What biaxial strain in the (100) plane brings the volume per atom of Ga4Ru3 (C2/m) to 16.079 Å³, within 0.009 Å³? This was settled by calculations with PBEsol, using the unnamed plane-wave code. Calculations are restricted to the settings -1, -0.5, 0, +0.5 and +1 %, and no others can be run.

A value of 16.168 Å³ was obtained from the first run, at 0 %. It is known that stretching a crystal usually gives it more volume. With the current value too high, the search was therefore moved to -1 %, where 16.074 Å³ was found. This lies within the tolerance, and the search was stopped after two runs.